**Strain along [010] under uniaxial stress as a route to a target minimum direct gap in AlGaO3 (C2/m)**

Task: find the strain along [010] under uniaxial stress that gives AlGaO3 (C2/m) a minimum direct gap of 3.385 eV, within 0.020 eV. The answer comes from PBE calculations done in Quantum ESPRESSO 7.5. Runs can only be done at -3, -1.5, 0, +1.5 and +3 %.

The search starts at +1.5 %. The result is 3.220 eV.
Too low so far. To learn the direction, a second run is made at 0 %, giving 3.311 eV.
A straight line through the last two points crosses the target at about −1.2 %. Of the available settings, −1.5 % is nearest. It gives 3.399 eV.
With 3.399 eV at −1.5 %, the target of 3.385 eV is met. In total, three runs were made.